## The effective electron mass of crystals that contain copper: a screening for a target value

We seek a crystal with an effective electron mass of 0.26 mₑ, within 0.01 mₑ, among 9 crystals that contain copper. Each candidate is calculated in turn with PBEsol, using GPAW 26.7.0. The minimum direct gap of every candidate is known from earlier calculations. The following table collects these values.

| candidate | structure | minimum direct gap (eV) |
|---|---|---|
| CuAgBrCl | P3m1 | 0.3 |
| CsCu2I3 | Cmcm | 2.1 |
| AlGaCu2Te4 | Pc | 0.5 |
| MgCuAgSiS4 | I-4 | 1.4 |
| LaCuS2 | P2_1/c | 1.2 |
| K4CuAgP2 | C2/m | 1.2 |
| Cu2BrCl | P3m1 | 0.5 |
| ScInCu2O4 | P2/m | 1.4 |
| CuBiPCl | Pmn2_1 | 0.8 |

In crystals that contain copper, the effective electron mass has mostly increased with the minimum direct gap in earlier results. The search relies on this tendency when choosing candidates.

First, MgCuAgSiS4 is examined. Its effective electron mass is 0.22 mₑ.

The value falls short of the target, so the search moves to a larger minimum direct gap. The next candidate, CsCu2I3, has 2.1 eV. It yields 0.25 mₑ.

This crystal is therefore the one sought, and the search ends.